Calculations with mBJ, run in VASP 6.6.1, are used to find the biaxial strain in the (001) plane at which Mg2SiO4 (spinel) has a minimum direct gap of 7.145 eV to within 0.020 eV. All structures were relaxed with PBEsol before these calculations. Runs can be performed only at -3, -2, -1 and 0 %.

Starting at −1 % gives 7.054 eV. The value is too low. With only one run the direction is unknown, so a second run follows at −3 %, giving 7.256 eV. From the last two runs, a linear estimate places the target at roughly −1.9 %. The run at −2 %, the nearest setting, yields 7.158 eV. The result is close enough to the target, and no further runs are needed.